We want to find the pressure at which LiAlO2 (R-3m) has a static permittivity of 9.8, give or take 0.1. To get there, we run PBE in VASP 6.6.1. Keep in mind that the choices are 0, 3, 6 and 12 GPa. We can't do a run at any other setting.

First try: 3 GPa, which gives 11.5.

We're over the target. To see which way things go, we try 6 GPa, and that gives 10.8.

A linear estimate based on the last two runs says about 10.3 GPa. The nearest setting we have is 12 GPa, giving 9.8.

This result meets the target within the tolerance, and with three runs made, we're finished.